This section searches for the strain along [0001] under uniaxial stress at which MgZnCdO3 (P3m1) has a band gap of 0.51 eV, within 0.01 eV. The runs use PBE in FLEUR. The data set covers 0, +1.5, +3 and +4.5 % and no intermediate settings.

A first calculation at 0 % yields 0.55 eV.
A first run at the edge of the range gave a value that was too high. Because settings remain on one side only, +1.5 % is tried next. It gives 0.51 eV.
With the target of 0.51 eV met within the tolerance, the search ends.